**Finding, among films with (10-10) faces, a crystal that meets a required ionisation energy**

Among 9 films with (10-10) faces, we look for one whose ionisation energy comes to 5.42 eV within 0.09 eV, calculating the ionisation energy with HSE06 in VASP 6.6.1 for one candidate after another. All structures had first been relaxed with PBE, and the present calculations were carried out on these relaxed structures.

The table below gives the band gap of every candidate, taken from earlier calculations.

| candidate | crystal structure | film | band gap (eV) |
|---|---|---|---|
| LiCl(10-10) | wurtzite | 6.8 Å | 7.1 |
| ScAl2N3(10-10) | P-3m1 | 9.1 Å | 2.2 |
| InAs(10-10) | wurtzite | 3.8 Å | 2.0 |
| ZnO(10-10) | wurtzite | 11.4 Å | 2.4 |
| CdZnS2(10-10) | P6_3mc | 3.5 Å | 3.1 |
| PbS(10-10) | P6_3mc | 14.2 Å | 1.1 |
| Hg2SeS(10-10) | P6_3mc | 11.3 Å | 0.9 |
| Sc2AlN3(10-10) | – | 8 Å, Sc at the surface | 1.6 |
| CdS(10-10) | P6_3mc | 10.9 Å | 2.1 |

For films with (10-10) faces, earlier results suggest a simple guide: a larger band gap usually comes with a higher ionisation energy. The choice of candidates follows this rule.

Taking Sc2AlN3(10-10) as the first candidate, we obtain an ionisation energy of 4.40 eV. As the last result is too low, we move to CdZnS2(10-10), whose band gap is larger at 3.1 eV, and obtain 6.42 eV. A linear estimate through the last two points gives a band gap of about 2.4 eV for the target. The remaining candidate closest to this is ZnO(10-10), with 2.4 eV, and the calculation gives 6.94 eV. Contrary to the rule of thumb, ZnO(10-10) takes the result further from the target, which shows that the band gap is not the only factor at work. We continue the search all the same. As the last result is too high, we move to InAs(10-10), whose band gap is smaller at 2.0 eV, and obtain 5.47 eV. This is the crystal that was sought, and the search ends here.